The share of Ti replaced by Hf required for TiO2 (rutile) to have a lattice parameter c of 3.15 Å, within a tolerance of 0.01 Å, is found through a series of r2SCAN+D3(BJ) calculations in the unnamed plane-wave code. Runs can be carried out at 0, 25, 50, 75 and 100 %, and at no other setting.

A first calculation at 100 % yields 3.22 Å. The value from the first run, made at the end of the available range, is too high. The search accordingly moves to the settings that remain on one side, beginning with 75 %, which gives 3.15 Å. The target of 3.15 Å is thereby met within the tolerance, and the search ends after two runs.